## TiSiC2 (P6_3mc): finding the biaxial strain in the (11-20) plane that gives a chosen density

At which biaxial strain in the (11-20) plane does the density of TiSiC2 (P6_3mc) come to 3.59 g/cm³, within 0.01 g/cm³? I answered this with SCAN calculations in VASP. Runs can be done at -1.6, -0.8, 0, +0.8 and +1.6 % and at no other setting.

My first run was at 0 %. It gave 3.56 g/cm³. At this point the result was too low. It is known that stretching a crystal usually lowers its density, and that told me which side to search on. The next setting was -1.6 %, with a result of 3.63 g/cm³. The last two runs put the target at about -0.69 % on a straight line. At -0.8 %, the nearest available setting, I got 3.59 g/cm³. Since this lies within the tolerance, no further runs were needed. The search took three runs in total.